**Strain along [11-20] under uniaxial stress as a control on the density of TaWSe4 (P-6m2)**

The study seeks the strain along [11-20] under uniaxial stress at which TaWSe4 (P-6m2) has a density of 9.26 g/cm³, within 0.01 g/cm³. We run PBE+D3(BJ) in GPAW 26.7.0 to find it. Runs are available at -1.5, -0.75, 0, +0.75 and +1.5 % and at no other setting.

Our first run uses 0 % and returns 9.22 g/cm³. With the value too low, the study turns to the side that the physics favours, because stretching a crystal usually lowers its density. It runs -1.5 % and obtains 9.30 g/cm³. Drawing a straight line through the last two results places the target near -0.75 %. We take -0.75 %, the nearest setting we can use, and obtain 9.26 g/cm³. That meets the target of 9.26 g/cm³ within the tolerance, and the search stops after three runs.

The table that follows summarizes the runs above, ordered as we make them.

| strain (%) | density (g/cm³) |
|---|---|
| 0 | 9.22 |
| -1.5 | 9.30 |
| -0.75 | 9.26 |